**Finding the biaxial strain in the (0001) plane that gives TiSiC2 (P6_3mc) a prescribed band gap**

Calculations with LDA in SIESTA are used to determine the biaxial strain in the (0001) plane at which the band gap of TiSiC2 (P6_3mc) equals 1.00 eV, within 0.01 eV. Before the values were computed, the structures were relaxed with PBE. Calculations can be carried out at the following settings only: -1.5, 0, +1.5 and +3 %.

A starting value of 1.03 eV is obtained at +3 %. The first run is made at an extreme setting and yields a value that is too high. The remaining settings all lie on one side of it, so +1.5 % is chosen next. The result is 0.99 eV. The required value, 1.00 eV, is reproduced within the tolerance, and the search is concluded.